The aim is to find the biaxial strain in the (110) plane at which Cs2SiCl2F4 (I4/mmm) has a strain normal to the plane of 0.3 %, to within 0.1 %. Calculations use r2SCAN in VASP 6.6.1. Runs are possible only at -1, -0.5, +0.5 and +1 %.

A first calculation at +1 % yields -0.8 %. The current result is too low. It is known that a crystal that is stretched in a plane usually gets thinner across it. This points to +0.5 %, which gives -0.4 %. Drawing a straight line through the last two results gives about -0.37 %. At -0.5 %, the nearest setting, the result is 0.4 %. This value is within the tolerance of the target. The search took three runs in total.

All runs described above are listed here in order.

```
strain (%)  normal strain (%)
1                        -0.8
0.5                      -0.4
-0.5                      0.4
```